Using CP2K 2026.2 with rev-vdW-DF2, we calculate the bulk modulus of 12 elemental crystals, one at a time, looking for a value of 303.41 GPa within 10.00 GPa.

Earlier calculations give the volume per atom of each candidate, as listed in the table below.

```
candidate,volume per atom (Å³)
Tl (bcc),30.5
Ge (diamond),24.1
C (diamond),5.7
W (bcc),15.9
Se (Pm-3m),22.9
Si (diamond),20.3
Tc (fcc),14.4
Ta (bcc),18.0
Mo (bcc),15.7
Sr (hcp),55.4
Hf (fcc),22.2
Nb (bcc),18.0
```

For elemental crystals, previous calculations suggest that as the volume per atom rises, the bulk modulus tends to fall. We choose the next candidate on that basis. The first candidate is Sr, whose bulk modulus comes out at 11.78 GPa. This is too low, so the next candidate should have a smaller volume per atom: Tl, with 30.5 Å³. It gives 30.48 GPa. Since the value is too low, we try C, whose volume per atom is smaller at 5.7 Å³. The result is 429.46 GPa. The last two results, joined by a straight line, point to a volume per atom near 13.5 Å³. We therefore try Tc (14.4 Å³), the nearest remaining candidate, and obtain 309.25 GPa. This is the crystal we were looking for, so the search stops here.